**Selecting a crystal by minimum direct gap among crystals of two elements**

We seek, among 8 crystals of two elements, one whose minimum direct gap is 0.8 eV within 0.1 eV, calculating the minimum direct gap of one candidate at a time with r2SCAN+D3(BJ) in the unnamed code.

Values of volume per atom from earlier calculations are as follows.

| candidate | structure | volume per atom (Å³) |
|---|---|---|
| GaS | C2/m | 21.748 |
| TiO2 | P6_222 | 19.554 |
| BiCl | C2/m | 31.407 |
| HgO | Pnma | 16.254 |
| GaTe | C2/m | 30.489 |
| SiS2 | CdI2 type | 18.109 |
| GaSe | C2/m | 24.709 |
| HfS2 | R-3m | 22.853 |

In earlier results for crystals of two elements, the minimum direct gap is mostly smaller where the volume per atom is larger. This is used to select among the candidates.

1. Run 1, HgO: 2.0 eV.
2. Since the last result is too high, the next candidate has a larger volume per atom: HfS2, at 22.853 Å³, giving 2.3 eV.
3. Result for HfS2: further from the target, against expectation from volume per atom. The search continues nonetheless. Since the last result is too high, the next candidate has a larger volume per atom: BiCl, at 31.407 Å³, giving 0.8 eV.

The target is 0.8 eV, and this crystal meets it. Total: three runs.